Using GPAW with PBE0@PBE, candidates from 12 crystals that contain zinc are calculated one by one until the band gap matches 2.949 eV within 0.100 eV. Structures were not relaxed with the method used here but earlier, with PBEsol. For every candidate, the mean atomic mass is already available:

| candidate | structure | mean atomic mass (u) |
|---|---|---|
| Zn5CdTeSeS4 | Cm | 65 |
| Zn2CdS3 | I-4m2 | 57 |
| ZnTe | P6_222 | 96 |
| Zn3Se2S | Imm2 | 64 |
| ZnSb | Pbca | 94 |
| NbZn2BiN4 | Pm | 61 |
| MgZn2CdO4 | Pm | 41 |
| ZnSiO3 | R-3 | 28 |
| HfZn2SnO6 | R3 | 52 |
| ZnCd3Te4 | P-43m | 114 |
| ZnCdSeS | Pmc2_1 | 72 |
| ZnCd5S6 | P31m | 68 |

To pick the next candidate, we use a trend seen in earlier results for crystals that contain zinc: a higher mean atomic mass mostly comes with a smaller band gap.

1. As a first candidate, HfZn2SnO6 gives 5.334 eV.
2. The result is too high, so the search moves to a higher mean atomic mass. For ZnSb, with 94 u, the value is 1.085 eV.
3. Taking a straight line through the last two points, the target falls at a mean atomic mass of about 76 u. Nearest among the rest is ZnCdSeS at 72 u, giving 2.754 eV.
4. Drawing a straight line through the last two results gives a mean atomic mass of about 69 u. The closest remaining candidate is ZnCd5S6, at 68 u, which gives 2.972 eV.

The search among the candidates therefore ends with this crystal, whose result lies within the tolerance.